**Choice of biaxial strain in the (0001) plane for a target minimum direct gap of ScIn3O6 (R3)**

Target: a minimum direct gap of 2.221 eV for ScIn3O6 (R3), within 0.009 eV. The biaxial strain in the (0001) plane is varied, and each run is calculated with PBE in GPAW 26.7.0. The available settings are limited to -0.8, 0, +0.8 and +1.6 %.

The run at 0 % comes first and gives 2.167 eV.

Since the value is too low and one point gives no direction, +1.6 % is tried next, giving 2.044 eV.

A straight line through the last two runs reaches the target at about -0.70 %. The nearest available setting, -0.8 %, gives 2.216 eV.

The result meets the target of 2.221 eV within tolerance, so the search stops here, after three runs.